Determination of the biaxial strain in the (10-10) plane at which BN (wurtzite) attains a specified volume per atom

The task is to find the biaxial strain in the (10-10) plane at which BN (wurtzite) has a volume per atom of 6.019 Å³, to within 0.020 Å³. The answer is sought through PBE calculations in SIESTA. Only the settings -3, -2, -1 and 0 % may be used for the runs.

Starting at -1 %, one obtains 5.912 Å³. The search has so far produced a value that is too low. Because stretching a crystal usually gives it more volume, it proceeds to 0 %, where the result is 6.019 Å³. This falls within the tolerance of the target, so the search ends.